The question is which of 13 crystals that contain lanthanum has a mean nearest-neighbour distance of 2.819 Å, within 0.030 Å. I answer it by calculating the candidates one after another with PBE in Quantum ESPRESSO. The candidates are listed below with their known values of mean atomic mass.

```json
[
  {"candidate": "LaYTa2O8 (P2)", "mean atomic mass (u)": 59.81},
  {"candidate": "La2O3 (P-3m1)", "mean atomic mass (u)": 65.16},
  {"candidate": "LaIrSi3 (I4mm)", "mean atomic mass (u)": 83.08},
  {"candidate": "LaGaO3 (R-3c)", "mean atomic mass (u)": 51.33},
  {"candidate": "Na2LaYO4 (C2/m)", "mean atomic mass (u)": 42.22},
  {"candidate": "La2LuYO6 (Pm)", "mean atomic mass (u)": 63.77},
  {"candidate": "La3YN (Pm-3m)", "mean atomic mass (u)": 103.93},
  {"candidate": "La2SnPbO6 (R-3)", "mean atomic mass (u)": 69.97},
  {"candidate": "LaCrO3 (cubic perovskite)", "mean atomic mass (u)": 47.78},
  {"candidate": "LaHg (CsCl type)", "mean atomic mass (u)": 169.75},
  {"candidate": "LiLa2RuO6 (P2_1/c)", "mean atomic mass (u)": 48.18},
  {"candidate": "LaY3P4 (I4/mmm)", "mean atomic mass (u)": 66.19},
  {"candidate": "La2Cu2Ag (P4/mbm)", "mean atomic mass (u)": 102.56}
]
```

Earlier results for crystals that contain lanthanum indicate that the mean nearest-neighbour distance tends to be larger when the mean atomic mass is higher, so I chose candidates with this in mind.

Starting with LaYTa2O8, I get 2.005 Å for the mean nearest-neighbour distance. Since the result is too low, I moved to La2Cu2Ag, whose mean atomic mass is higher at 102.56 u. The result is 2.830 Å. This crystal meets the target of 2.819 Å, and I stopped the search here.